### Screening of crystals that contain aluminium for a target minimum direct gap

Among 11 crystals that contain aluminium, a crystal with a minimum direct gap of 1.6 eV (tolerance 0.2 eV) is sought. Candidates are calculated one after the other with WC using GPAW. For each candidate, the volume per atom from earlier calculations is given in the table below.

```
candidate,volume per atom (Å³)
MgAl2S4 (spinel),18.744
Al2BAsP2 (I-4m2),17.994
AlGa3P4 (P-4m2),20.574
ScAlO3 (R3c),9.802
AlIn2Sb2P (I-4m2),29.341
TaAlFe2 (Heusler),12.636
AlBN2 (P3m1),8.245
Ga3AlAs4 (P-43m),22.994
Al4Sb2AsP (I-4),25.091
AlP (zinc blende),20.496
Al4GaP5 (Imm2),20.513
```

Earlier results for crystals that contain aluminium show that a larger volume per atom mostly goes with a smaller minimum direct gap. This is used to guide the choice of candidates.

The first crystal calculated is AlP, with a minimum direct gap of 3.1 eV. Too high a value calls for a larger volume per atom, and Al4Sb2AsP, with 25.091 Å³, is calculated next, yielding 1.1 eV. A straight line through the last two results puts the target at a volume per atom of about 23.942 Å³. Of the candidates left, Ga3AlAs4 comes nearest, at 22.994 Å³. It gives 0.7 eV. For Ga3AlAs4, the rule of thumb fails, as the result departs from the target. Other factors besides the volume per atom must play a part, and the search proceeds. As the value lies below the target, Al4GaP5 is selected, having a smaller volume per atom of 20.513 Å³. It gives 1.5 eV. This crystal is accordingly taken as the one that was looked for, and no further crystals are examined.